Goal: find which of 10 crystals that contain gallium has an elastic constant C44 of 62 GPa, within 4 GPa. We calculate the elastic constant C44 one candidate at a time with PET-OMat-S in UPET. Earlier calculations give the mean nearest-neighbour distance for all candidates, collected in this table.

\begin{tabular}{lr}
\hline
candidate & mean nearest-neighbour distance (Å) \\
\hline
Ga5As4N (R3m) & 2.332 \\
Y2ScGaN4 (P-42m) & 2.113 \\
Mn2GaAg4Sn (R-3m) & 2.762 \\
GaIn3Sb4 (P-43m) & 2.781 \\
Mg4GaNi5 (P4/m) & 2.547 \\
Ga2AsP (R3m) & 2.411 \\
GaNi6Si2 (P-62m) & 2.366 \\
Al2GaInN4 (P-42m) & 1.960 \\
GdGa8Ru4 (I4/mmm) & 2.655 \\
Be2AlGaIr4 (R-3m) & 2.507 \\
\hline
\end{tabular}

Among crystals that contain gallium, a larger mean nearest-neighbour distance mostly goes with a lower elastic constant C44 in earlier results. We use that to guide the choice.

The first run is Mg4GaNi5, giving 75 GPa.

Since the value exceeds the target, the next candidate is GdGa8Ru4, whose mean nearest-neighbour distance is larger at 2.655 Å. Its result is 62 GPa.

This is the crystal we were looking for, found after two runs.